**Selecting a crystal from the crystals of space group F-43m that contain tin by its linear thermal expansion coefficient at 300 K**

Among 10 crystals of space group F-43m that contain tin, we searched for one with a linear thermal expansion coefficient at 300 K of 36.77 ×10⁻⁶/K, within 0.80 ×10⁻⁶/K, calculating one candidate at a time with UPET 0.3.1 at the PET-OMAD-S level.

For each candidate, the table below gives the formation energy obtained in earlier calculations.

| candidate | formation energy (eV/atom) |
|---|---|
| LiZnPtSn | −0.5370 |
| Li2AgSn | −0.3998 |
| LiMgPdSn | −0.6181 |
| Na2AuSn | −0.2654 |
| LiMgPtSn | −0.6850 |
| MgCuPdSn | −0.4046 |
| LiMgRhSn | −0.5591 |
| MgAgPdSn | −0.4210 |
| Na2AgSn | −0.1417 |
| Li2AuSn | −0.5558 |

For crystals of space group F-43m that contain tin, earlier results indicate that the linear thermal expansion coefficient at 300 K is mostly larger where the formation energy is higher. We use this to guide the choice. We began with LiMgPtSn, whose linear thermal expansion coefficient at 300 K comes out as 16.23 ×10⁻⁶/K. As the result is too low, Na2AuSn was taken next because of its higher formation energy, −0.2654 eV/atom, and it gives 36.56 ×10⁻⁶/K. This matches the target of 36.77 ×10⁻⁶/K within the tolerance, so this crystal is the one in question.